**Searching crystals of space group P2/m for a chosen maximum zone-centre phonon frequency without LO shift**

Which of 10 crystals of space group P2/m has a maximum zone-centre phonon frequency without LO shift of 618.79 cm⁻¹, within 20.00 cm⁻¹? To find out, the maximum zone-centre phonon frequency without LO shift is calculated with PET-OMAD-S in UPET 0.3.1, one candidate at a time. The following table lists the volume per atom of the candidates, known from earlier calculations.

```
candidate   volume per atom (Å³)
ZrW2MoN4                    10.4
Nb2PNO                      17.2
SrHf5                       23.9
Zn3Pt4Sn3                   18.1
Zn3Pt4Si3                   15.4
Y2AlInN4                    12.3
ZrW3O8                      11.4
Zn3Pt4Ge3                   16.2
PtSnTe4                     27.3
TiPd2PtGe2                  15.0
```

Among crystals of space group P2/m, a larger volume per atom has mostly gone with a lower maximum zone-centre phonon frequency without LO shift in earlier results, and the search uses this to pick candidates.

For Zn3Pt4Si3, the first candidate, the result is 387.31 cm⁻¹. The result lies below the target. We move to a crystal with a smaller volume per atom, ZrW3O8 (11.4 Å³), and get 725.36 cm⁻¹. The last two results, taken along a straight line, suggest a volume per atom of about 12.7 Å³. Among the remaining candidates, Y2AlInN4 with 12.3 Å³ lies closest. Its result is 621.57 cm⁻¹. That is close enough to the target to end the search, after three runs, with this crystal.